# The maximum atomic spin moment of crystals that contain europium: a targeted search

Calculations with PBE in the unnamed code are used to identify which of 11 crystals that contain europium has a maximum atomic spin moment of 6.58 μB, within 0.01 μB. The candidates are treated one at a time. For each candidate, the volume per atom has been obtained in earlier calculations. These values are as follows.

| candidate | volume per atom (Å³) |
|---|---|
| CaEu (WC type) | 42.259 |
| Eu2MnCrBi4 (Imm2) | 28.072 |
| SrEuO2 (P2/m) | 16.899 |
| EuOs4Sb12 (Im-3) | 24.686 |
| BaEuO2 (P4/mmm) | 19.124 |
| Eu2TeS (P4/mmm) | 30.365 |
| EuO (rock salt) | 16.207 |
| Sr3EuSi8 (R32) | 23.195 |
| Ba3EuO4 (Pm-3m) | 20.456 |
| SrEuSe2 (P4/mmm) | 29.979 |
| BaEu3O4 (Pm-3m) | 17.703 |

Within crystals that contain europium, earlier results show a larger maximum atomic spin moment mostly accompanying a larger volume per atom, which guides the selection.

For SrEuSe2, the first candidate, the calculated maximum atomic spin moment is 6.81 μB. With the value too high, BaEu3O4 is chosen next for its smaller volume per atom of 17.703 Å³. Its result is 6.64 μB. The result lies above the target. Moving to a smaller volume per atom, the next candidate is EuO, at 16.207 Å³, and it gives 6.58 μB. Having reached the target after three runs, the search ends with this crystal.